# Exercise: a search through crystals of the NiAs type for a chosen degree of spin polarisation near the Fermi level

The task is to find, among 10 crystals of the NiAs type, a crystal whose degree of spin polarisation near the Fermi level is 36.79 % within 2.00 %. We use PBEsol in FLEUR MaX-R8.1 and calculate one candidate after the other. The structures used here come from an earlier relaxation with PBE.

The table below lists the mean atomic mass of each candidate, which is already known.

| candidate | mean atomic mass (u) |
|---|---|
| FeAs | 65 |
| CrTe | 90 |
| MnSb | 88 |
| ErS | 100 |
| CrAs | 63 |
| FeSi | 42 |
| MnAs | 65 |
| VSe | 65 |
| FeSe | 67 |
| MnP | 43 |

Earlier results tell us something useful here: among crystals of the NiAs type, the degree of spin polarisation near the Fermi level is mostly higher when the mean atomic mass is higher. The choice of candidates follows this trend.

The first candidate is FeSi, and its degree of spin polarisation near the Fermi level comes out as 0.38 %. We need a higher result, which points to a higher mean atomic mass. FeSe, with 67 u, gives 43.75 %. Fitting a straight line through the last two results, the target lies near a mean atomic mass of 63 u. So we try CrAs, with a mean atomic mass of 63 u, and obtain 25.81 %. Too low. Next is FeAs, whose mean atomic mass is higher, at 65 u. Its result is 36.81 %. This lies within the tolerance of the target, so we have found our crystal.